Target shortest interatomic distance of PtTe2 (P-3m1) and the corresponding uniaxial strain along z

Calculations with PBEsol in the unnamed plane-wave code were used to find the uniaxial strain along z at which PtTe2 (P-3m1) attains a shortest interatomic distance of 2.672 Å, within 0.001 Å. Runs are restricted to the settings -3, -2.5, -2, -1.5, -1, 0, +0.5, +1, +1.5 and +2 %.

The calculation at 0 %, the first of the series, gave 2.675 Å.

The result up to this point was too high. This, together with the fact that stretching a crystal usually moves its atoms apart, led to -3 % being calculated next, and 2.664 Å was obtained.

By a linear estimate, the target is reached at about -0.82 %. The run at the nearest setting, -1 %, yielded 2.672 Å.

The search was concluded at -1 %, where 2.672 Å meets the target, after three runs.